A search was made for the pressure at which the change in volume per atom of Al3SbAsP (P3m1) equals −9.817 % to within 0.300 %, using PBE as implemented in GPAW. Calculations are available only at 2, 4, 6 and 8 GPa, so the search is confined to these settings.

The first calculation, at 6 GPa, gives −7.664 %. The value is too high, but the direction of the required change is not yet known. A calculation at 8 GPa gives −9.655 %. That result falls within the tolerance, which brought the search to an end.